The task is to find, among 11 crystals that contain nitrogen, one with a bulk modulus of 265.2 GPa within 8.0 GPa. Candidates are calculated one by one with MACE-MPA-0 in MACE.

From earlier calculations, the candidates have the following values of formation energy:

```
candidate  structure  formation energy (eV/atom)
ZrTiCrN3        P3m1                       -1.29
Y2InN3         P-3m1                       -1.06
Ti3NbCN3          Cm                       -1.42
AlIn3N4        P-43m                       -0.30
Zr4C3N         Pm-3m                       -1.13
Zr6CN5          C2/m                       -1.63
TiMoN2          R-3m                       -0.98
Ga5In3N8          Pm                       -0.30
Mn2NCl         P-4m2                       -0.29
In2PN          P-4m2                        0.03
Si2SnN4       P2_1/m                       -0.65
```

Among crystals that contain nitrogen, a higher formation energy has mostly gone with a lower bulk modulus in earlier results, and the search uses this as a guide. Starting with ZrTiCrN3, the result is 242.1 GPa. To raise the result, a crystal with a lower formation energy is taken: Ti3NbCN3 (-1.42 eV/atom). Its result is 264.7 GPa. This is the crystal that was looked for, and the search stops here.